We searched 9 crystals of space group R3m that contain arsenic for a crystal whose minimum optical phonon frequency equals 35.77 cm⁻¹ to within 1.00 cm⁻¹, calculating one candidate at a time with PBE+D3(BJ) in SIESTA.

Previously calculated values of the mean nearest-neighbour distance for the candidates are summarised below.

| candidate | mean nearest-neighbour distance (Å) |
|---|---|
| Mg2AsCl | 2.553 |
| AlInSbAs | 2.567 |
| RbLuAsI | 3.035 |
| In5As4P | 2.627 |
| InBAsP | 2.156 |
| Al2AsP | 2.396 |
| AlInBiAs | 2.594 |
| GaInAsP | 2.494 |
| GaInAs2 | 2.526 |

Among crystals of space group R3m that contain arsenic, earlier results showed that the minimum optical phonon frequency was mostly lower where the mean nearest-neighbour distance was larger, and candidates were chosen accordingly.

The first candidate was AlInSbAs, for which the minimum optical phonon frequency came out as 44.84 cm⁻¹. Since the value exceeded the target, the next candidate had a larger mean nearest-neighbour distance. This was AlInBiAs (2.594 Å), which gave 35.18 cm⁻¹. This value agreed with the target of 35.77 cm⁻¹ within the tolerance, and the crystal was taken as the one sought.